The 13 crystals of space group Cmcm are searched for a density of 1.22 g/cm³, within 0.30 g/cm³, by calculating one candidate at a time with r2SCAN in VASP.

Known mean atomic mass of the candidates:

```
candidate,mean atomic mass (u)
Cu,64
AgCl,72
K,39
Ca,40
GaP,50
Al,27
PbSe,143
Rb,85
KB3H8,7
YAu,143
ScAl,36
PbSbBrO2,88
PbS,120
```

In earlier results for crystals of space group Cmcm, the density is mostly higher where the mean atomic mass is higher. Candidates are chosen accordingly. The search starts with GaP, whose density comes out as 4.53 g/cm³. To bring the value down, KB3H8 with a lower mean atomic mass (7 u) is calculated next: 1.14 g/cm³. The value falls inside the tolerance, so the search stops with this crystal.